Here, 11 crystals of space group Pmmm that contain oxygen are candidates for a mean nearest-neighbour distance of 1.82 Å, with a tolerance of 0.01 Å. Their mean nearest-neighbour distances are calculated singly with PBE, run in the unnamed code, until one fits. Each candidate's mean atomic mass is known from the outset and appears in the table below.

\begin{tabular}{lr}
\hline
candidate & mean atomic mass (u) \\
\hline
ZrHfSi2O8 & 37.8 \\
HfSiGe2O8 & 40.0 \\
HfTi2VO8 & 37.8 \\
GeSnO4 & 42.6 \\
BaSrZrHfO6 & 59.1 \\
TiV3O8 & 27.4 \\
Si3SnO8 & 27.6 \\
BaSrZrMnO6 & 46.7 \\
BaSrHfSnO6 & 61.8 \\
ZrHfSn2O8 & 52.9 \\
ZrHfTi2O8 & 41.1 \\
\hline
\end{tabular}

In crystals of space group Pmmm that contain oxygen, as earlier calculations show, a higher mean atomic mass mostly coincides with a larger mean nearest-neighbour distance. The search takes this tendency as its guide. The first calculation, for ZrHfSi2O8, yields 1.91 Å. The last result lies above the target, which points to a crystal with a lower mean atomic mass. Si3SnO8, at 27.6 u, produces 1.82 Å. This crystal is therefore the one sought, and the search ends here.